### Determination of the isotropic strain at which BaTiO3 (cubic perovskite) attains a target volume per atom

The question addressed here was at which isotropic strain the volume per atom of BaTiO3 (cubic perovskite) would equal 12.23 Å³ to within 0.10 Å³. It was answered with PBE calculations in the unnamed code. The grid of settings comprised -3.81, -2.03, 0 and +1.47 % only.

At 0 %, the initial calculation yielded 12.99 Å³. Because a stretched lattice has more volume per atom, and the result up to that point was too high, −3.81 % was chosen next. It gave 11.56 Å³. A straight line through the last two runs reached the target at about −2.0 %. The nearest available setting was −2.03 %, which gave 12.21 Å³. This was within the tolerance, and the search ended.

In the order of execution, the runs described in this section were as follows.

\begin{tabular}{lr}
\hline
strain (\%) & volume per atom (Å³) \\
\hline
0 & 12.99 \\
-3.81 & 11.56 \\
-2.03 & 12.21 \\
\hline
\end{tabular}